Finding the strain along [0001] under uniaxial stress that gives CrSi2 (P6_422) a target minimum direct gap

We determine the strain along [0001] under uniaxial stress at which the minimum direct gap of CrSi2 (P6_422) reaches 0.53 eV within 0.01 eV, using PBEsol calculations in VASP. We considered exclusively the values -2.4, -1.2, 0, +1.2 and +2.4 %.

Starting from -1.2 %, the result is 0.50 eV. This is too low, and one run does not indicate the direction, so a second run at -2.4 % follows. It gives 0.48 eV.

Since the previous step moved away from the target, the search turns to 0 %, yielding 0.53 eV. This value is within the tolerance, and the search stops here after three runs.

Below, the runs appear in the order in which they were made.

```
strain (%)  minimum direct gap (eV)
-1.2                           0.50
-2.4                           0.48
0                              0.53
```